### The pressure required for a chosen density in B2CS (R3m)

At which pressure does the density of B2CS (R3m) come to 3.139 g/cm³, to within 0.004 g/cm³? We answer this question with PBEsol calculations in VASP 6.6.1. The admissible settings for a run are 0, 1.5, 3 and 4.5 GPa. No other values can be treated.

The calculation at 0 GPa, our starting point, gives 3.053 g/cm³. We know from physics that pressure raises the density. With the present value too low, the appropriate next setting is 1.5 GPa, and the calculation there gives 3.087 g/cm³. Since the last step moved toward the target without reaching it, we continue to 3 GPa, where the result is 3.117 g/cm³. Drawing a straight line through the two most recent points, we expect the target at roughly 4.1 GPa. The closest setting we can use is 4.5 GPa. It gives 3.141 g/cm³. This value is close enough to 3.139 g/cm³, and the search is complete after four runs.